For ZnO (wurtzite), the biaxial strain in the (0001) plane is varied until the density comes to 5.92 g/cm³ within 0.02 g/cm³. Method: PET-MAD-S 1.6, program: UPET. Calculations can be carried out at -3, -1.5, 0, +1.5 and +3 % and at no other settings.

At 0 %, 5.73 g/cm³ is obtained. Because stretching a crystal usually lowers its density, and the value obtained so far is too low, the search was moved to -1.5 %. This run gave 5.81 g/cm³. The linear estimate is about -3.6 %. Nearest setting: -3 %. Result: 5.91 g/cm³. This is within the tolerance, and the search ends.